Looking through crystals that contain oxygen to match a required Young's modulus

The question was which of 14 crystals that contain oxygen would reach a Young's modulus of 165.05 GPa, to within 10.00 GPa. To answer it, the Young's modulus was calculated for one candidate after another with AM05, using SIESTA 5.4.2.

The table below lists the formation energy of each candidate, taken from earlier calculations.

\begin{tabular}{lr}
\hline
candidate & formation energy (eV/atom) \\
\hline
MgZnO2 (P3m1) & -2.01 \\
CsLiWO4 (F-43m) & -2.35 \\
MgO (rock salt) & -2.75 \\
ZnCdSn2O6 (R3) & -1.43 \\
Rb3K3Ag2O2 (P-4m2) & -0.56 \\
Na2NiO2 (I4/mmm) & -1.04 \\
SiO2 (rutile) & -2.75 \\
CsLiMoO4 (F-43m) & -2.29 \\
Cu3AgO2 (R-3m) & -0.26 \\
La2O3 (P-3m1) & -3.45 \\
BaSr2Nb3O9 (P-3m1) & -3.05 \\
RbIO4 (F-43m) & -0.40 \\
AlInO3 (R3m) & -2.24 \\
TiSiO4 (I-4m2) & -2.82 \\
\hline
\end{tabular}

Since earlier results for crystals that contain oxygen mostly paired a higher formation energy with a lower Young's modulus, this was used to decide which candidate to try.

The search began with Na2NiO2. Its Young's modulus came out as 22.37 GPa.

Because the result was too low, the search turned to a lower formation energy. AlInO3, with a formation energy of -2.24 eV/atom, gave 223.78 GPa.

A straight line through the last two results put the target at a formation energy of about -1.89 eV/atom. Of the remaining candidates, MgZnO2 came closest, with -2.01 eV/atom, and it gave 113.39 GPa.

In total, three runs were made. Judging from the results and the rule used for the search, the formation energy of the wanted crystal was expected to lie between -2.24 eV/atom and -2.01 eV/atom. None of the remaining candidates had a formation energy in this range, so the search ended there. The closest value had been 113.39 GPa, obtained for MgZnO2.